The question is which of 12 crystals that contain nickel has a Young's modulus of 172.6 GPa, within 3.0 GPa. The Young's modulus is calculated with EAM in LAMMPS, one candidate at a time. From earlier calculations we already know the volume per atom of each candidate:

\begin{tabular}{lrr}
\hline
candidate & structure & volume per atom (Å³) \\
\hline
FeCoNi8PdPt & Pm & 11.514 \\
Fe4CoNi2Pt & P4/mmm & 11.513 \\
Fe3Ni8Au & Pmmm & 11.565 \\
Co3Ni2Ag & P-3m1 & 12.301 \\
CoNi8Pt3 & Pmmm & 11.492 \\
Fe3Ni8Pt & Pmmm & 11.232 \\
FeNi2Au & Pmma & 12.634 \\
Co4NiCu5Pt2 & Pmm2 & 11.665 \\
Co3Ni7PdPt & Pmmm & 11.589 \\
NiAu3 & Cu3Au type & 15.591 \\
AlNiCu3 & R3m & 12.576 \\
Fe2Ni3PdPt2 & Pmm2 & 12.341 \\
\hline
\end{tabular}

Earlier results for crystals that contain nickel show that those with a larger volume per atom mostly have a lower Young's modulus. That is a useful guide when choosing the next candidate.

The calculation for FeNi2Au, the first candidate, gives 99.3 GPa. We are below the target, so I chose Fe3Ni8Pt, which has a smaller volume per atom (11.232 Å³). The calculation gives 173.9 GPa. So this crystal is the one, found after two runs.